The target was a maximum atomic spin moment of 6.68 μB, within 0.20 μB, among 14 crystals of space group Pnma that contain germanium. Calculations used PBE+U in VASP, one candidate at a time. For reference, the candidates' volumes per atom from earlier calculations were as follows.

```json
[
  {"candidate": "CrCdGeO4", "volume per atom (Å³)": 13.6},
  {"candidate": "GdNiGe", "volume per atom (Å³)": 18.4},
  {"candidate": "LiCrGeO4", "volume per atom (Å³)": 10.6},
  {"candidate": "Gd2Si3Ge", "volume per atom (Å³)": 20.8},
  {"candidate": "CaCoGeO4", "volume per atom (Å³)": 13.3},
  {"candidate": "RbFeGeO4", "volume per atom (Å³)": 18.6},
  {"candidate": "VCoGeO4", "volume per atom (Å³)": 11.8},
  {"candidate": "MgFeGeO4", "volume per atom (Å³)": 11.7},
  {"candidate": "FeNiGeO4", "volume per atom (Å³)": 11.6},
  {"candidate": "Gd3ZnGe2", "volume per atom (Å³)": 24.2},
  {"candidate": "BaGdGe", "volume per atom (Å³)": 32.4},
  {"candidate": "Gd3CoGe2", "volume per atom (Å³)": 23.2},
  {"candidate": "Eu2AlGe3", "volume per atom (Å³)": 25.1},
  {"candidate": "EuPt2Ge", "volume per atom (Å³)": 19.9}
]
```

The choice of candidates followed a trend seen in earlier results for crystals of space group Pnma that contain germanium: where the volume per atom was larger, the maximum atomic spin moment was mostly larger as well.

First, LiCrGeO4 was calculated. Its maximum atomic spin moment came out as 2.95 μB.

The result lay below the target. The next candidate, Gd3ZnGe2, had a larger volume per atom (24.2 Å³) and gave 7.03 μB.

The last two results, joined by a straight line, pointed to a volume per atom of about 23.0 Å³. Among the remaining crystals, Gd3CoGe2 was closest at 23.2 Å³, giving 6.99 μB.

Too high. A smaller volume per atom was sought, and EuPt2Ge, at 19.9 Å³, gave 6.70 μB.

It matched 6.68 μB within the tolerance, which identified it as the crystal looked for. The search took four runs.